There are 11 crystals that contain zinc to choose from. The aim is a shear modulus of 49 GPa, within 1 GPa. Candidates are calculated one after the other with SevenNet-l3i5 in SevenNet. Earlier calculations give the formation energy of each candidate. The table lists them.

| candidate | structure | formation energy (eV/atom) |
|---|---|---|
| CaZn2Ga2 | P4/nmm | -0.350 |
| Ca2ZnCdSe4 | P4/mmm | -1.173 |
| Zn4SiGeO8 | I-4 | -1.789 |
| Zn6AlGa3O12 | Pm | -1.704 |
| MgZnPt | Imma | -0.670 |
| ZnAlAu | half-Heusler | -0.299 |
| Zn3CdS2O2 | Amm2 | -0.976 |
| Zn4AlInO7 | P6_3/mmc | -1.763 |
| Zn3Al2GaIn3O12 | Cm | -1.907 |
| Mg4ZnSnO6 | P2/m | -2.033 |
| ZnCdSi2As4 | I-4 | -0.161 |

For crystals that contain zinc, earlier results link formation energy and shear modulus. When the formation energy is higher, the shear modulus is mostly lower. This guides the search.

First, Zn3Al2GaIn3O12 is calculated. Its shear modulus is 58 GPa. This is above the target. A higher formation energy should help. Zn6AlGa3O12 has a formation energy of -1.704 eV/atom, and its result is 46 GPa. A linear estimate suggests a formation energy of about -1.755 eV/atom. No remaining candidate is closer to this than Zn4AlInO7, at -1.763 eV/atom. The calculation gives 49 GPa. This is within the tolerance of the target. This crystal is the one we were looking for.